Calculations with SevenNet-l3i5, carried out in SevenNet 0.13.0 for one candidate after another, are used to find which of 10 crystals of space group R3 has a Debye temperature of 511.6 K within 10.0 K.

For every candidate the mean atomic mass is known in advance. The values are given below.

| candidate | mean atomic mass (u) |
|---|---|
| MgZnSn2O6 | 42 |
| AlBi3O6 | 75 |
| LuY2ScO6 | 49 |
| LuSc2AlO6 | 39 |
| ScAl2InO6 | 31 |
| GaIn5N6 | 61 |
| Zr3HfZn4O12 | 45 |
| Mg6Se5S | 48 |
| ScTiGa2O6 | 33 |
| Al2Ga5BiO12 | 40 |

Within crystals of space group R3, earlier results show the Debye temperature mostly falling as the mean atomic mass rises, so that a higher mean atomic mass points to a lower Debye temperature. This guides the selection.

The first candidate is LuSc2AlO6, whose Debye temperature comes out at 554.4 K. This is too high, so a crystal with a higher mean atomic mass comes next: Zr3HfZn4O12, with 45 u. It gives 456.9 K. Fitting a straight line to the last two results gives about 42 u as the mean atomic mass for the target. With 42 u, MgZnSn2O6 is the nearest candidate left, and it comes out at 451.3 K. Against expectation, the calculation for MgZnSn2O6 leads away from the target. Since the mean atomic mass does not account for everything, more candidates have to be tried. Being too low, the value points to a lower mean atomic mass. Accordingly, Al2Ga5BiO12 (40 u) is calculated next, giving 505.8 K. Since this falls within the tolerance, the search is complete and this crystal is the answer.